# Density of states near the Fermi level of IrMoO5 (Amm2) as a function of biaxial strain in the (001) plane

The question addressed here is at which biaxial strain in the (001) plane the density of states near the Fermi level of IrMoO5 (Amm2) comes to 0.332 states/eV per atom within 0.004 states/eV per atom. Calculations with PBE in the unnamed code provide the answer. Calculations are available only at the settings 0, +1.5, +3 and +4.5 %.

The search begins at 0 %, where the result is 0.278 states/eV per atom. The value from the first run, made at the end of the available range, is too low. The search accordingly moves to the settings that remain on one side, beginning with +1.5 %, which gives 0.302 states/eV per atom. A linear estimate from the last two results places the target near +3.4 %. The closest setting available, +3 %, yields 0.334 states/eV per atom. The result therefore matches the target of 0.332 states/eV per atom within the tolerance, and no further runs are needed.